Finding the pressure that gives GaAlN2 (P-4m2) the volume per atom we want

Here is how I looked for the pressure that brings the volume per atom of GaAlN2 (P-4m2) to 10.217 Å³, within 0.040 Å³. All runs used r2SCAN in VASP 6.6.1. The setup allows runs at 0, 4, 8, 12 and 16 GPa, but not at any other setting.

Starting at 0 GPa, the calculation gave 10.912 Å³. With the current value too high, and given that pressure lowers the volume per atom, the sensible next step was 4 GPa. It produced 10.706 Å³. A straight line through the last two runs reaches the target at about 13.5 GPa. The nearest setting available is 12 GPa, which gave 10.349 Å³. From a linear estimate through the last two runs, the target should be at about 15.0 GPa. At 16 GPa, the nearest available setting, the result was 10.195 Å³. With that, the target of 10.217 Å³ is met within the tolerance, and the search is done.